Target: an ionisation energy of 7.378 eV, within 0.100 eV. The candidates are 12 films with (100) faces. Their ionisation energy is calculated one by one with LDA in VASP 6.6.1. Earlier calculations give the mean nearest-neighbour distance of each candidate. The table lists them.

\begin{tabular}{lrrr}
\hline
candidate & crystal structure & film & mean nearest-neighbour distance (Å) \\
\hline
MgGeN2(100) & Pna2\_1 & 10.9 Å & 1.8530 \\
Au4S3O3(100) & C2 & 12.9 Å & 2.0829 \\
TiO2(100) & Pbcn & 9.0 Å & 1.8345 \\
GaIn2As3(100) & I-4m2 & 4.2 Å & 2.4827 \\
HfTiO4(100) & P-42\_1m & 4.7 Å & 1.8458 \\
In5SbAs2P2(100) & I-4m2 & 8.6 Å & 2.5687 \\
ZrO2(100) & Pca2\_1 & 10.4 Å & 2.0222 \\
Sc3Ga2N5(100) & C2/m & 13.9 Å & 2.0572 \\
Ga3SbAsP(100) & Imm2 & 4.0 Å & 2.3591 \\
Mg2ZnO3(100) & P2\_1/m & 5.1 Å & 1.8717 \\
Zr2TeSO2(100) & P2\_1 & 11.6 Å & 2.2396 \\
Ga2O3(100) & C2/m & 5.9 Å & 1.8502 \\
\hline
\end{tabular}

Earlier results for films with (100) faces show a trend. Those with a larger mean nearest-neighbour distance mostly have a lower ionisation energy. This guides the choice. The rule applies only to films with (100) faces.

Mg2ZnO3(100) is calculated first. Its ionisation energy is 6.709 eV.

Too low. The next pick is TiO2(100), whose mean nearest-neighbour distance is smaller, at 1.8345 Å. The result is 8.084 eV.

The result is too high. Next comes MgGeN2(100), with a larger mean nearest-neighbour distance of 1.8530 Å. Its value is 5.097 eV.

The result is too low. Next comes HfTiO4(100), with a smaller mean nearest-neighbour distance of 1.8458 Å. Its value is 8.099 eV.

This lies above the target. The search moves to a larger mean nearest-neighbour distance. The candidate is Ga2O3(100) (1.8502 Å), and it gives 7.329 eV.

That is the crystal looked for. No further candidates are needed.